Matching a required minimum direct gap within crystals that contain tin

I ask which of 11 crystals that contain tin has a minimum direct gap of 2.766 eV, within 0.100 eV, and calculate the minimum direct gap for one candidate at a time with r2SCAN in VASP. Each candidate's mean atomic mass is given below. These values are known before the search starts.

```json
[
  {"candidate": "PtSnSe", "structure": "P2_13", "mean atomic mass (u)": 130.9},
  {"candidate": "Ge3SnTe4", "structure": "C2/m", "mean atomic mass (u)": 105.9},
  {"candidate": "Ti2SiSnO8", "structure": "Imm2", "mean atomic mass (u)": 30.9},
  {"candidate": "CdSnSe2", "structure": "R3m", "mean atomic mass (u)": 97.3},
  {"candidate": "GeSn3O8", "structure": "P312", "mean atomic mass (u)": 46.4},
  {"candidate": "SnPb3Te4", "structure": "C2/m", "mean atomic mass (u)": 156.3},
  {"candidate": "ZnSnPbSe4", "structure": "I-4", "mean atomic mass (u)": 101.0},
  {"candidate": "HfSnO4", "structure": "P-4m2", "mean atomic mass (u)": 60.2},
  {"candidate": "Ba3ZrSn2O9", "structure": "Cmmm", "mean atomic mass (u)": 59.0},
  {"candidate": "TiSnCl6", "structure": "Fm-3m", "mean atomic mass (u)": 47.4},
  {"candidate": "Y2SiSnO7", "structure": "Cm", "mean atomic mass (u)": 39.7}
]
```

The choice is guided by a trend seen earlier for crystals that contain tin. Where the mean atomic mass is higher, the minimum direct gap is mostly smaller.

1. A first calculation, for Ba3ZrSn2O9, gives a minimum direct gap of 3.186 eV.
2. Since the result lies above the target, I choose a candidate with a higher mean atomic mass. It is HfSnO4 (60.2 u), and the result is 2.743 eV.

That meets the target: HfSnO4 gives 2.743 eV, after two runs in all.